The question is which of 13 crystals that contain tin reaches an elastic constant C12 of 110.4 GPa, with a tolerance of 4.0 GPa. Candidates are calculated individually with MACE-MPA-0+D3(BJ) in MACE 0.3.16. The following values of the volume per atom come from earlier calculations on the candidates.

| candidate | volume per atom (Å³) |
|---|---|
| BaSnO3 (cubic perovskite) | 14.37 |
| VSnS4 (P3m1) | 19.67 |
| SnC (zinc blende) | 15.75 |
| TiSnPb2O6 (Fm-3m) | 13.02 |
| CsSnBr2Cl (P4/mmm) | 37.32 |
| TiSn2Se3S3 (P3m1) | 22.50 |
| MgZn3Si2Sn2O12 (R3) | 10.33 |
| TiSnSeS3 (P3m1) | 21.62 |
| Sn5SeS9 (P3m1) | 22.60 |
| GeSn4Se10 (P-3m1) | 24.96 |
| Ba2TiSnO6 (Fm-3m) | 13.49 |
| TiNiSn (half-Heusler) | 16.95 |
| Ce2CdSnO6 (R3) | 15.38 |

The candidates are crystals that contain tin. For such crystals that contain tin, earlier results link a larger volume per atom with a lower elastic constant C12 in most cases. The choice relies on this link. For the first candidate, TiSnSeS3, the elastic constant C12 comes out as 35.3 GPa. The value falls short of the target, so the search moves to a smaller volume per atom. MgZn3Si2Sn2O12, at 10.33 Å³, gives 136.6 GPa. Joining the two most recent results by a straight line indicates a volume per atom of about 13.25 Å³. Among those left, TiSnPb2O6 (13.02 Å³) lies nearest and gives 112.1 GPa. This crystal meets the target, which ends the search.